Using PBEsol in VASP, we search for the biaxial strain in the (110) plane at which the minimum direct gap of TlCl (rock salt) equals 2.09 eV to within 0.01 eV. The only settings at which we can run the calculation are -2, -1, 0, +1 and +2 %.

At -1 %, the first calculation gives a value of 2.04 eV. We are below the target and need a second point to see which way to go. At 0 % the calculation gives 2.09 eV. The result therefore lies close enough to the target of 2.09 eV, and we stop after two runs.